The goal is a density of 7.12 g/cm³ for KTaO3 (cubic perovskite), within 0.02 g/cm³. We vary the biaxial strain in the (001) plane and calculate with rSCAN in VASP. Calculations are available only at -2, -1, 0, +1 and +2 %.

A first run at +1 % yields 6.89 g/cm³. Because stretching a crystal usually lowers its density, a result that is too low points to -1 %. That setting gives 7.11 g/cm³. It matches the target of 7.12 g/cm³ within the tolerance. No further runs are needed.